Which of 9 crystals of space group P-43m has a band gap of 5.10 eV, within 0.10 eV? The band gap is calculated with G0W0@PBE in VASP, one candidate at a time. Before these calculations, the structures were relaxed with a different method, PBEsol. The candidates are listed below together with their mean atomic mass, which is known beforehand.

```json
[
  {"candidate": "GaB3As4", "mean atomic mass (u)": 50.2},
  {"candidate": "Sc3GaN4", "mean atomic mass (u)": 32.6},
  {"candidate": "KSrIn3P4", "mean atomic mass (u)": 66.1},
  {"candidate": "Al4SbP3", "mean atomic mass (u)": 40.3},
  {"candidate": "Li4Al3GaC4", "mean atomic mass (u)": 18.9},
  {"candidate": "Al3InP4", "mean atomic mass (u)": 40.0},
  {"candidate": "Al3InSb4", "mean atomic mass (u)": 85.4},
  {"candidate": "Mg4ZrN4", "mean atomic mass (u)": 27.2},
  {"candidate": "AlB3N4", "mean atomic mass (u)": 14.4}
]
```

Previous results for crystals of space group P-43m reveal that the mean atomic mass and the band gap tend to move in opposite directions, those with a higher mean atomic mass mostly having a smaller band gap. This helps to narrow the search.

1. The first calculation, for Al3InP4, yields 2.30 eV.
2. With the value below the target, AlB3N4 is chosen for its lower mean atomic mass of 14.4 u. Its result is 5.12 eV.

That matches the target of 5.10 eV, so this crystal is the one being looked for.